# Adjusting strain along [0001] under uniaxial stress to reach a given minimum optical phonon frequency in Al2O3 (R-3c)

At which strain along [0001] under uniaxial stress does Al2O3 (R-3c) have a minimum optical phonon frequency of 252.36 cm⁻¹, within 2.00 cm⁻¹? This is determined with PBE calculations in VASP. Calculations can be set up at 0, +1.5, +3 and +4.5 % and at no other settings.

The search begins at +3 %, with a result of 265.88 cm⁻¹. Above target, direction unknown. Next run at 0 %: 286.71 cm⁻¹.

A straight-line estimate gives about +4.9 %. The nearest setting, +4.5 %, yields 253.52 cm⁻¹. With this result inside the tolerance, the search ends. It took three runs.